# Going through crystals of two elements to match a band gap

Here we have 15 crystals of two elements, and we want the one whose band gap is 9.104 eV, give or take 0.200 eV. The band gap of each candidate gets calculated with r2SCANh in VASP, one after the other. One thing to keep in mind is that the structures were relaxed beforehand with a different method, HSE06. Already known for each candidate is its mean atomic mass, shown below.

| candidate | structure | mean atomic mass (u) |
|---|---|---|
| SiSn | P6_3mc | 73 |
| Mg2C3 | Pnnm | 17 |
| PbTe | rock salt | 167 |
| MgAs4 | P2_1/c | 65 |
| ZrO2 | Pca2_1 | 41 |
| SiGe | P6_3mc | 50 |
| GeSe2 | I-42d | 77 |
| SiC | P6_3mc | 20 |
| ZnO | wurtzite | 41 |
| In3Os | P4_2/mnm | 134 |
| In3Ru | P4_2/mnm | 111 |
| BeO | P4_2/mnm | 13 |
| GeO2 | I-42d | 35 |
| ZnTe | P6_422 | 96 |
| AlN | rock salt | 20 |

Earlier results for crystals of two elements show that those with a higher mean atomic mass mostly have a smaller band gap, so we use that to choose. Our first calculation is for ZrO2, which comes to 5.305 eV. This undershoots. The search turns to Mg2C3, whose mean atomic mass is lower at 17 u. The result is 2.532 eV. Here the rule of thumb fails, since Mg2C3 ends up further from the target, so something besides the mean atomic mass plays a part. Being below the target, this points to a lower mean atomic mass, so we try BeO at 13 u. It yields 9.052 eV. So the search is over, since this crystal is the one being looked for.